Which of 11 crystals of space group P3m1 has a minimum direct gap of 1.50 eV, within 0.06 eV? To answer this, we run PBEsol calculations in SIESTA, one candidate at a time.

Earlier calculations give the formation energy of each candidate, as listed below.

\begin{tabular}{lr}
\hline
candidate & formation energy (eV/atom) \\
\hline
ZnHg2S3 & -0.5488 \\
In3AsP2 & -0.2013 \\
Mg3CdTeS3 & -1.0598 \\
LiYTeSe & -1.5433 \\
AlInAsP & -0.3378 \\
ZrSi3O8 & -2.8409 \\
K2NaNb3S9 & -1.0417 \\
AlBP2 & -0.2014 \\
MgCdHgTe3 & -0.4234 \\
MgZnCd2Se4 & -0.7246 \\
Al3InN4 & -1.1749 \\
\hline
\end{tabular}

For crystals of space group P3m1, earlier results link a higher formation energy to a smaller minimum direct gap in most cases, and this guides the choice.

1. The first candidate is MgZnCd2Se4, and its minimum direct gap is 0.96 eV.
2. Because the result is too low, we move to a lower formation energy and choose K2NaNb3S9 (-1.0417 eV/atom). Its result is 0.32 eV.
3. Against the rule of thumb, K2NaNb3S9 takes us further from the target. The formation energy alone does not decide the outcome, and we go on. To raise the result, we look for a crystal with a lower formation energy. LiYTeSe, at -1.5433 eV/atom, gives 1.72 eV.
4. From a linear estimate based on the last two results, we expect the target near a formation energy of -1.4645 eV/atom. The nearest remaining candidate is Al3InN4, at -1.1749 eV/atom, which yields 1.53 eV.

The result falls within the tolerance, so this is the crystal the search is after.